**The biaxial strain in the (100) plane at which Al2Cu (I4/mcm) reaches a target in-plane stress**

The aim is to find the biaxial strain in the (100) plane at which the in-plane stress of Al2Cu (I4/mcm) reaches -5.70 GPa, to within 0.50 GPa. This is determined from calculations with PBEsol in the unnamed plane-wave code. Calculations are available only at -2.4, -1.2, +1.2 and +2.4 %.

The initial calculation, at +1.2 %, returns 2.33 GPa.

At this stage the result is too high. It is known that more stretching needs more tensile stress, so the search moved to -2.4 %, which gave -5.47 GPa. The result is within the tolerance, and no further runs are needed.